# Screening crystals of space group Fmm2 that contain chlorine for a target band gap

Using Quantum ESPRESSO 7.5 with PBE, candidates from 10 crystals of space group Fmm2 that contain chlorine are calculated one by one until one has a band gap of 0.74 eV within 0.05 eV.

From earlier calculations, each candidate has a known formation energy:

```
candidate     formation energy (eV/atom)
Cs2Au2Br5Cl                      -1.0187
Cs2Au2Br3Cl3                     -1.0427
Cs2HgPdI3Cl3                     -1.0497
Cu2SiP2Cl2                       -0.2462
Cu2PbP2Cl2                       -0.2497
Cu2SnP2Cl2                       -0.2082
Cs2Au2I3Cl3                      -0.9757
Cd3BrCl3F2                       -1.3584
Cu2GeP2Cl2                       -0.1261
K2ReI3Cl3                        -1.0241
```

The choice is guided by earlier results for crystals of space group Fmm2 that contain chlorine: where the formation energy is higher, the band gap is mostly smaller. First up: Cs2Au2I3Cl3, with a band gap of 0.67 eV. Since the result falls short of the target, Cs2Au2Br5Cl follows, with a lower formation energy of -1.0187 eV/atom, and yields 0.76 eV. The search ends here, after two runs: this crystal meets the target, 0.74 eV.